At what biaxial strain in the (001) plane does the strain normal to the plane of BaSrHf2O6 (P4/mmm) reach -0.50 %, to within 0.06 %? We answer this with PET-OMAD-S calculations in UPET 0.3.1. Calculations are available only at -1.5, -0.75, +0.75 and +1.5 %, so the answer has to be one of these settings.

We begin at +0.75 % and obtain -0.33 %. With the value too high, the relevant fact is that a crystal that is stretched in a plane usually gets thinner across it. Accordingly the next run uses +1.5 %, giving -0.65 %. The results for the adjacent settings +0.75 % and +1.5 % straddle -0.50 %, and neither is close enough. Of the two, +1.5 % is nearer, giving -0.65 %. Drawing a straight line between the two results, one would expect to reach the target at about +1.15 %.